PET-OMAD-S calculations in UPET 0.3.1 locate the biaxial strain in the (001) plane that gives Al2InNi (P2/m) a volume per atom of 16.566 Å³, within 0.050 Å³. The available runs cover -2.4, -1.2, 0, +1.2 and +2.4 % and no settings in between.

The first run, at -2.4 %, gives 15.886 Å³. The current result is too low, and stretching a crystal usually gives it more volume. The search therefore tries -1.2 % next and obtains 16.102 Å³. The linear estimate from the last two runs puts the target near +1.4 %. We run the closest setting, +1.2 %, and get 16.571 Å³. This lies within the tolerance around the target of 16.566 Å³, so the search stops after three runs.